## Finding the share of Ge replaced by Si that gives BaGe2 (I4_1/amd) a chosen lattice parameter a

The target is a lattice parameter a of 6.528 Å for BaGe2 (I4_1/amd), with a tolerance of 0.009 Å. Runs with PBEsol in GPAW 26.7.0 are made at different values of the share of Ge replaced by Si until it is met. The accessible settings are limited to 0, 62.5, 87.5 and 100 %.

The search begins at 100 %, which yields 6.508 Å. The first run used an extreme setting, and its value was too low. Only settings on one side therefore remain. The next run uses 62.5 %. It gives 6.582 Å. A linear estimate from the last two results points to about 90 %. The closest setting that can be used is 87.5 %. It yields 6.534 Å. With this value the target is reached within the tolerance. The search is complete.